Target: a minimum direct gap of 1.20 eV for GeSnSe2 (single layer), within 0.01 eV. Setting varied: biaxial strain in its plane. Method: PBEsol in GPAW 26.7.0. Values are available at 0, +1, +2 and +4 %. Other settings have no entries.

At 0 %, the first run gives 0.92 eV. At the end setting of the first run, the value was too low. So the search can only move one way. +2 % comes next, with a result of 1.06 eV. By a straight line through the last two points, the target lies at about +4.0 %. Nearest setting: +4 %. Result: 1.20 eV. The result is within the tolerance, so no further run is needed.